At what strain along [110] under uniaxial stress does the Fermi velocity of TeSe (P4/mmm) reach 14.05 ×10⁵ m/s, within 0.04 ×10⁵ m/s? Calculations with PBEsol in GPAW answer this. The choice of settings is fixed. Calculations can be done at -2.25, -1.5, -0.75 and 0 %, and at no other values.

We start at 0 %. The result is 14.76 ×10⁵ m/s.
Because the first run sat at the end of the range and came out too high, only one side can be searched. -1.5 % is tried next. It yields 14.31 ×10⁵ m/s.
The linear estimate from the last two runs is -2.37 %. Nearest to that is -2.25 %, which gives 14.05 ×10⁵ m/s.
Close enough. The target of 14.05 ×10⁵ m/s is reached, and the search ends after three runs.